We look for the pressure at which K2SrNiN6O12 (Fm-3) has a density of 3.238 g/cm³ (to within 0.010 g/cm³), using PBEsol in GPAW 26.7.0. Runs can be performed at 0, 1.5, 3 and 4.5 GPa, but not at any intermediate setting.

We start at 0 GPa, which gives 2.957 g/cm³. So far the value is too low. We know that pressure raises the density, so the search continues with 1.5 GPa and obtains 3.062 g/cm³. Fitting a straight line to the last two runs gives about 4.0 GPa. Running at 4.5 GPa, the nearest setting, yields 3.244 g/cm³. The result falls within the tolerance, and no further runs are needed.